The question to be answered is at which biaxial strain in the (001) plane the minimum direct gap of RbKIBr (P4/mmm) reaches 6.16 eV, within 0.01 eV. It is answered by calculations with G0W0@PBE in ABINIT. Prior to these calculations, each crystal structure was relaxed with PBE. The settings at which a calculation may be performed are restricted to 0, +1.2, +2.4 and +3.6 %.

First, the calculation is carried out at +1.2 %. The result is 6.19 eV. A value above the target is obtained, and a second point is needed to see the trend. At +3.6 %, the result is 6.11 eV. Drawing a straight line through the two most recent results places the target at about +2.1 %. The calculation is carried out at +2.4 %, the setting closest to this, giving 6.15 eV. The target of 6.16 eV is thus met within the tolerance, and the search is complete after three runs.

In the table that follows, the runs are reproduced in the sequence in which they were carried out.

```
strain (%),minimum direct gap (eV)
1.2,6.19
3.6,6.11
2.4,6.15
```